Screening crystals that contain lanthanum by elastic constant C11

The question is which of these 8 crystals that contain lanthanum has an elastic constant C11 of 30 GPa, within 5 GPa. The elastic constant C11 is calculated with WC in SIESTA, one candidate at a time. For each candidate, the mean nearest-neighbour distance from earlier calculations is as follows.

| candidate | mean nearest-neighbour distance (Å) |
|---|---|
| LaSc3B (Pm-3m) | 2.603 |
| LaCuO2 (P6_3/mmc) | 1.960 |
| Li2La (cubic Laves) | 3.164 |
| LaH2F (P6/mmm) | 2.352 |
| LaCu2 (P6/mmm) | 2.679 |
| LaYBe3As4 (P-6m2) | 2.351 |
| LaS (rock salt) | 2.917 |
| KLaTi2O6 (Fm-3m) | 2.104 |

In earlier results for crystals that contain lanthanum, the mean nearest-neighbour distance and the elastic constant C11 mostly move in opposite directions. A larger mean nearest-neighbour distance therefore points to a lower elastic constant C11, and that guides the choice. I started with KLaTi2O6 and got an elastic constant C11 of 362 GPa. That is too high, so the next pick has a larger mean nearest-neighbour distance: Li2La, with 3.164 Å. It gives 33 GPa. This is close enough to 30 GPa, and the search ends here after two runs.